The aim here is to find the pressure at which MnNi (Amm2) attains a lattice parameter a of 4.0383 Å, to within 0.0040 Å. The lattice parameter a is computed with rev-vdW-DF2 in VASP. No settings other than 0, 5, 10 and 15 GPa were considered in the runs.

The first run, at 5 GPa, gives 4.0062 Å. The current value is too low, and the physics offers a clear guide here: pressure usually shortens the lattice parameters. Following this, the search turns to 0 GPa, where the value is 4.0392 Å. That result is close enough to the target, so no further runs are needed. In total the search took two runs. Interpolated between the runs, the setting for exactly 4.0383 Å is about 0.14 GPa.